## A screen of crystals of space group Pm-3m that contain fluorine for a given shear modulus

The question here is which of the 12 crystals of space group Pm-3m that contain fluorine comes to a shear modulus of 16 GPa, to within 1 GPa. Calculations are done one candidate at a time, with PBEsol in VASP 6.6.1. Values of mean nearest-neighbour distance from earlier calculations are listed for every candidate below.

```
candidate	mean nearest-neighbour distance (Å)
Ba3PbF8	2.60
Na4BrF3	2.57
K4H3F	2.75
CaCd3F8	2.34
Rb4Br3F	3.33
K4Br3F	3.19
K4ClF3	2.83
SnPb3F8	2.53
CaPb3F8	2.44
Na4Br3F	2.87
Ca3PbF8	2.39
Rb3NaF4	2.73
```

Earlier results for crystals of space group Pm-3m that contain fluorine show that those with a larger mean nearest-neighbour distance mostly have a lower shear modulus, and this guided the choice of candidates.

The first candidate is CaCd3F8, with a shear modulus of 34 GPa. As the result exceeds the target, the next candidate has a larger mean nearest-neighbour distance. Na4Br3F (2.87 Å) yields 14 GPa. On a linear estimate the target corresponds to a mean nearest-neighbour distance of about 2.82 Å. Among those left, K4ClF3 lies closest with 2.83 Å. Its result is 14 GPa. With the result too low, the next choice is K4H3F, which has a smaller mean nearest-neighbour distance (2.75 Å). The calculation gives 13 GPa. The rule of thumb fails for K4H3F: its result is further from the target than before. Mean nearest-neighbour distance therefore cannot be the only factor, and the search continues. To bring the value up, a candidate with a smaller mean nearest-neighbour distance is needed. Ba3PbF8, whose mean nearest-neighbour distance is 2.60 Å, gives 25 GPa. Taking the last two results as points on a straight line places the target at a mean nearest-neighbour distance near 2.71 Å. With 2.73 Å, Rb3NaF4 is the nearest remaining candidate. It gives 16 GPa. As this is close enough to the target of 16 GPa, no further crystals were examined.